Searching crystals of space group P4/mmm for a chosen density

In this example we search among 14 crystals of space group P4/mmm. The goal is a density of 15.792 g/cm³, within 0.300 g/cm³. We run PBE+rVV10L calculations in VASP 6.6.1, one candidate after another. The mean atomic mass does not need to be calculated. The table below gives it for every candidate.

```
candidate      mean atomic mass (u)
MnPd                           80.7
HfTiPb2O6                      73.7
ZrNbC2                         52.0
LiGaO2                         27.2
TaNbW2                        160.4
HfNbC2                         73.9
NaSc2AgTe2Se2                  79.2
Ba2TiTaO6                      59.9
NbVC2                          42.0
Co6NiPt                        75.9
TaCu                          122.2
MnCo                           56.9
GaCuO2                         41.3
Fe6NiPt                        73.6
```

Earlier work on crystals of space group P4/mmm gives us a hint. If the mean atomic mass is higher, the density is mostly higher as well. We follow this hint when choosing.

The first candidate is NaSc2AgTe2Se2. Its density comes out as 5.503 g/cm³.

This result is too low. So we pick a crystal with a higher mean atomic mass. We choose TaCu, whose mean atomic mass is 122.2 u. It gives 13.531 g/cm³.

The result is below what we want. We turn to TaNbW2, which has a higher mean atomic mass of 160.4 u. Its calculation gives 15.772 g/cm³.

This crystal is the one we wanted. The search ends after three runs.